## A survey of crystals that contain yttrium for a target maximum zone-centre phonon frequency without LO shift

There are 15 crystals that contain yttrium to choose from, and the aim is a maximum zone-centre phonon frequency without LO shift of 311.70 cm⁻¹, within 20.00 cm⁻¹. Each candidate's maximum zone-centre phonon frequency without LO shift is computed separately at the PBEsol level in VASP. Earlier calculations give the bulk modulus of each candidate, as listed in the table below.

```
candidate         structure  bulk modulus (GPa)
RbYS2                  R-3m               46.53
YHg2                 P6/mmm               76.65
YIr               CsCl type              144.35
YGaRh3     cubic perovskite              140.31
Y2ScGaN4               P2/m              178.32
LuYMgOs               F-43m               95.92
YAl2InN4               C2/m              202.82
YAgTeS                 Pmm2               50.47
YTlS2                  R-3m               51.56
YZrHf2                P-6m2               85.59
YCdPt                  I4mm              102.24
YAg2P2               I4/mmm              105.33
Y3Zn2Au              P4/mmm               73.89
YSc2InN4              I-4m2              190.58
Y2ScInN4               R-3m              180.81
```

In earlier results for crystals that contain yttrium, the bulk moduli and maximum zone-centre phonon frequencies without LO shift have mostly risen together, a higher bulk modulus usually meaning a higher maximum zone-centre phonon frequency without LO shift. The selection follows this pattern.

Starting with LuYMgOs, one obtains a maximum zone-centre phonon frequency without LO shift of 269.02 cm⁻¹.

The next candidate, YCdPt, has a higher bulk modulus, namely 102.24 GPa, since the last result was too low. Its value is 206.10 cm⁻¹.

Contrary to the rule of thumb, YCdPt has moved away from the target, and so the bulk modulus cannot be the only factor. We carry on with the remaining candidates. The next candidate, YGaRh3, has a higher bulk modulus, namely 140.31 GPa, since the last result was too low. Its value is 414.89 cm⁻¹.

Of the candidates not yet calculated, YAg2P2, with a bulk modulus of 105.33 GPa, lies nearest to the linear estimate of 121.49 GPa. It gives 319.38 cm⁻¹.

The result agrees with the target of 311.70 cm⁻¹ to within the tolerance, so this crystal is the one required.